**Tuning the Drude plasma energy of ZrMo2 (cubic Laves) by pressure**

For ZrMo2 (cubic Laves), we look for the pressure that gives a Drude plasma energy of 5.118 eV within 0.010 eV. The Drude plasma energy is calculated with PBEsol, using the unnamed code. For this question, the set of allowed settings is fixed: 0, 2.5, 5 and 10 GPa.

Starting at 2.5 GPa, the calculation gives 5.177 eV. The result is too high, and one point does not give a direction. A second run at 0 GPa gives 5.120 eV. The run at 0 GPa gives 5.120 eV and meets the target. In total, two runs were made.